## Effect of pressure on the lattice parameter a of TiCo6SiGe5 (P6mm)

Calculations with PBEsol in GPAW 26.7.0 locate the pressure that brings the lattice parameter a of TiCo6SiGe5 (P6mm) to 4.890 Å, within 0.006 Å. Results are available solely for 0, 5, 10 and 15 GPa.

The search starts at 0 GPa, with 4.933 Å. It is known that pressure usually shortens the lattice parameters. As the value obtained so far is too high, 5 GPa is chosen next and yields 4.888 Å. The target of 4.890 Å is thus met within the tolerance.